**Selecting from crystals that contain barium by band gap**

The question was which of 9 crystals that contain barium came to a band gap of 3.436 eV, within 0.090 eV. Candidates were calculated one after the other with PBE in VASP.

For each candidate the formation energy had been calculated before. The table gives these values.

```
candidate    structure  formation energy (eV/atom)
BaLiLaHf3O9       P3m1                       −3.28
BaTi2SnO6         P4mm                       −2.67
BaLi2Se2        I4/mmm                       −1.56
Ba2SrTi3O9        Amm2                       −3.14
BaHg2TeC          P3m1                        0.20
Ba2FeNiO6       P4/mmm                       −1.65
BaCdSbF         P4/nmm                       −1.82
CsBa2PCl2        P-6m2                       −1.69
BaAl2PbO6       P4/mmm                       −2.16
```

Among crystals that contain barium, a higher formation energy had mostly gone with a smaller band gap in earlier results. The search was steered by this.

1. First candidate: BaAl2PbO6. Its band gap came out as 0.000 eV.
2. Below target, so the search went to BaLiLaHf3O9, whose formation energy of −3.28 eV/atom is lower. Result: 3.414 eV.

That matched the target of 3.436 eV within the tolerance, and the search among crystals stopped here.